Using r2SCAN in VASP, we look for the biaxial strain in the (010) plane at which the volume per atom of NiCu5Sn2 (Amm2) equals 13.76 Å³ to within 0.01 Å³. Keep in mind that calculations can be run only at -3, -2, -1 and 0 %, so the answer has to be one of these settings.

Our starting point is 0 %, which gives 13.78 Å³. The result so far is too high, and stretching a crystal usually gives it more volume. On that basis the search continues with -1 %, which returns 13.71 Å³. No setting reaches the target of 13.76 Å³ within the tolerance. The neighbouring settings -1 % and 0 % give results on either side of it, but neither is close enough. The closest is 0 %, with 13.78 Å³. A straight line between the two results reaches the target at about -0.3 %.